Among 9 crystals that contain silver, one with a density of 4.81 g/cm³, within 0.20 g/cm³, is sought. Calculations use r2SCAN in the unnamed code, one candidate per run.

Mean atomic mass is already known for each candidate:

| candidate | structure | mean atomic mass (u) |
|---|---|---|
| NdAgO2 | I4_1/amd | 71.03 |
| ScZrAg6 | P-6m2 | 97.93 |
| GaCd2AgS4 | I-42m | 66.33 |
| AgAuPdSn2 | P3m1 | 129.74 |
| ZnAg2SnS4 | Pmn2_1 | 66.01 |
| InAgSeS | P3m1 | 83.43 |
| Li5AgTe3 | P-62m | 58.37 |
| InAg2Au | P4/mmm | 131.88 |
| Mg2AlAgTe4 | I-42m | 86.73 |

In earlier results for crystals that contain silver, the mean atomic mass and the density mostly rise together. A candidate with a higher mean atomic mass is therefore expected to have a higher density.

InAg2Au is calculated first and gives 11.90 g/cm³.

To bring the value down, ZnAg2SnS4 (mean atomic mass 66.01 u, so lower) is tried: 4.77 g/cm³.

The result lies within the tolerance, so the search stops at this crystal.